To find, among 10 crystals of two elements, the one with a minimum direct gap of 1.5 eV, within 0.1 eV, I calculated the candidates one by one using HSEsol in the unnamed code. For the structures, I took the ones previously relaxed with r2SCAN. The mean atomic mass was known beforehand for all candidates, and I have listed it in the table below.

<table>
<tr><th>candidate</th><th>mean atomic mass (u)</th></tr>
<tr><td>Nb2O5 (Pmmn)</td><td>38</td></tr>
<tr><td>Al2Ru (Fddd)</td><td>52</td></tr>
<tr><td>Ga2Ru (Fddd)</td><td>80</td></tr>
<tr><td>ZnS (P6_3mc)</td><td>49</td></tr>
<tr><td>ZnS (R3m)</td><td>49</td></tr>
<tr><td>Si3N4 (Fd-3m)</td><td>20</td></tr>
<tr><td>AlSb (zinc blende)</td><td>74</td></tr>
<tr><td>ZnS (wurtzite)</td><td>49</td></tr>
<tr><td>CaF2 (fluorite)</td><td>26</td></tr>
<tr><td>HfO2 (Pnma)</td><td>70</td></tr>
</table>

The choice was guided by earlier results for crystals of two elements, where those with a higher mean atomic mass mostly have a smaller minimum direct gap. I started with Nb2O5, whose minimum direct gap came out at 4.5 eV. Being too high, the result pointed to a crystal with a higher mean atomic mass. That was AlSb, at 74 u, with a result of 2.2 eV. To bring the value down, the next candidate needed a higher mean atomic mass, so I took Ga2Ru (80 u), which gave 1.5 eV. That makes this crystal the one being looked for, and the search stops here.